Sc6InN7 (R-3m): solving for the biaxial strain in the (0001) plane at a wanted volume per atom

Calculations with PBEsol in VASP were used to find the biaxial strain in the (0001) plane at which the volume per atom of Sc6InN7 (R-3m) is 11.135 Å³, within 0.050 Å³. Only -3, -1.5, 0, +1.5 and +3 % can be run, and nothing in between.

I began at 0 % and got 11.389 Å³. Current result: too high. Stretching a crystal usually gives it more volume, so the correction points one way, and -1.5 % is the next run. It gives 11.131 Å³.

Within tolerance. The answer is -1.5 %, with 11.131 Å³ (two runs in total). If exactly 11.135 Å³ is wanted, interpolating the runs gives roughly -1.48 %.